We determine the biaxial strain in the (001) plane at which the band gap of MgZnSn4O10 (Amm2) reaches 1.972 eV to within 0.008 eV, using r2SCAN calculations performed with VASP. The available runs are restricted to settings of -2, -1, 0, +1 and +2 %.

At 0 %, the first result is 2.016 eV. The result exceeds the target. As the direction of the dependence is not yet known, a further run at -2 % is performed, yielding 2.087 eV. A linear estimate based on the last two runs places the target near +1.2 %. The closest available setting is +1 %, which yields 1.970 eV. The target is thus met at +1 %, where the value is 1.970 eV. In total, three runs were needed.